**Selecting a crystal with a set density from crystals of space group R32 that contain oxygen**

Among 16 crystals of space group R32 that contain oxygen, the workflow seeks one with a density within 0.2 g/cm³ of 8.1 g/cm³, calculating the density with MACE-MPA-0 in MACE 0.3.16 for one candidate at a time. Candidates and their known mean atomic mass:

```
candidate	mean atomic mass (u)
BaSc2B2O7	30.1
GeO2	34.9
TiFeO3	30.3
Sc2SnPbO6	51.2
Ta2InCuO6	63.6
LaYAl2O6	37.8
CeGa2PbO6	58.3
LuAl2BO6	33.6
SrZrGa2O6	41.4
Y2ZrPbO6	57.2
SrNbAl2O6	33.0
BaAl2SnO6	40.6
ScInB2O6	27.7
LaSc2TiO6	37.3
ScCrO3	29.0
VCrO3	30.2
```

For crystals of space group R32 that contain oxygen, the density is mostly higher where the mean atomic mass is higher, according to earlier results. The next candidate is chosen on this basis. Starting with Y2ZrPbO6, the result is 6.2 g/cm³. Since the value is too low, the next candidate is Ta2InCuO6, whose mean atomic mass is higher (63.6 u). Result: 8.4 g/cm³. Too high. A candidate with a lower mean atomic mass is next, CeGa2PbO6 (58.3 u), which gives 8.0 g/cm³. This crystal is the match, found after three runs.